# Tuning the mean nearest-neighbour distance of CoNiW2 (Pmmm) through the share of W replaced by Fe

We vary the share of W replaced by Fe for CoNiW2 (Pmmm). The goal is a mean nearest-neighbour distance of 2.4729 Å, within 0.0090 Å. The calculations use LDA in SIESTA 5.4.2. Only a fixed set of settings is available. These are 0, 25, 50 and 75 %.

At 25 %, the first run gives 2.5217 Å. We are above the target. With one run, the trend is unknown. The next run is at 0 % and gives 2.5993 Å. A straight line through the last two runs reaches the target at about 41 %. The nearest available setting is 50 %. It gives 2.4722 Å. This value is close enough to the target. No further runs are needed.